We want to know at which biaxial strain in the (0001) plane the maximum zone-centre phonon frequency without LO shift of YAlO3 (R-3c) comes to 773.8 cm⁻¹, allowing a deviation of 1.0 cm⁻¹. Calculations with PBEsol in VASP give the answer. The runs can only be made at the following settings: -0.5, 0, +0.5 and +1 %.

At 0 %, the first run gives a value of 763.5 cm⁻¹. The result lies too low. One point alone does not show the trend, so we add a run at +0.5 %, which yields 753.7 cm⁻¹. Following a straight line through the last two points, the target should lie near -0.53 %. So the next run is at -0.5 %, the closest setting, and gives 773.4 cm⁻¹. That is close enough to 773.8 cm⁻¹, and no further runs are needed.